**Searching crystals that contain gallium for a wanted bulk modulus**

The task is to find a crystal among 11 crystals that contain gallium whose bulk modulus is 148.5 GPa. A deviation of 3.0 GPa is allowed. We calculate one candidate after another with PBEsol in the unnamed plane-wave code.

Earlier calculations give the mean nearest-neighbour distance of every candidate. These values are listed below.

```
candidate   structure  mean nearest-neighbour distance (Å)
GaInAg2S4         I-4                               2.3676
AlGa4P2N3         R3m                               2.0324
Ga5AsP3N          R3m                               2.2415
Ga2Ag9Sn        P-3m1                               2.8433
Li3Al2GaO6       C2/m                               1.9658
Ga2In3N5         Imm2                               2.0135
Ga4C3            R-3m                               2.0051
AlGa5As2P4       P3m1                               2.3477
Ga2InN3        P6_3mc                               1.9707
Ga2InAs3         Imm2                               2.4762
Ga2SbAsN2        P3m1                               2.1375
```

Earlier data on crystals that contain gallium help here. In these, the bulk modulus is mostly lower where the mean nearest-neighbour distance is larger. This tells us which candidate to try.

The first candidate is Ga2InN3. Its bulk modulus comes out as 164.0 GPa. Too high. We move to a larger mean nearest-neighbour distance and choose AlGa4P2N3 (2.0324 Å). The result is 125.3 GPa. By a straight line through the last two results, we need a mean nearest-neighbour distance of about 1.9954 Å. Ga4C3 has 2.0051 Å, the nearest value left. Its result is 147.7 GPa. This is the crystal we were looking for. The search stops here.